We seek a crystal with a change in volume per atom of 0.232 %, within 0.050 %, among 12 niobium-doped crystals that contain titanium. Each candidate is calculated in turn with PET-OMat-S, using UPET. The starting point is the distance to the site's neighbours of each candidate, taken from earlier calculations. The table lists them.

| candidate | crystal structure | defect | mean distance to neighbours (Å) |
|---|---|---|---|
| TiO | NiAs type | Nb-doped, cell of 36 atoms | 2.234 |
| SrTiO3 | cubic perovskite | Nb-doped, cell of 40 atoms | 1.999 |
| ZrTiN2 | R-3m | Nb-doped, cell of 28 atoms | 2.275 |
| TiAl | P-3m1 | Nb-doped, cell of 36 atoms | 2.903 |
| Ba2ZrTiO6 | Fm-3m | Nb-doped, cell of 40 atoms | 2.028 |
| TiCrP | P-62m | Nb-doped, cell of 27 atoms | 2.707 |
| TiFeSb | half-Heusler | Nb-doped, cell of 24 atoms | 2.564 |
| TiNiO3 | R-3 | Nb-doped, cell of 40 atoms | 2.029 |
| Ti | P6/mmm | Nb-doped, cell of 48 atoms | 2.891 |
| TiAu | P4/nmm | Nb-doped, cell of 32 atoms | 3.018 |
| Hf2TiC3 | P-3m1 | Nb-doped, cell of 24 atoms | 2.251 |
| HfTiSi4 | F222 | Nb-doped, cell of 36 atoms | 2.774 |

Among niobium-doped crystals that contain titanium, a larger distance to the site's neighbours mostly goes with a smaller value of the change in volume per atom, according to earlier results. The search uses this relation.

1. The calculation begins with Nb-doped TiO and yields 0.862 %.
2. Since the result is too high, a candidate with a larger distance to the site's neighbours is chosen. Nb-doped TiFeSb has a distance to the site's neighbours of 2.564 Å and gives 0.214 %.

This is the crystal that was looked for. No further candidate needs to be examined.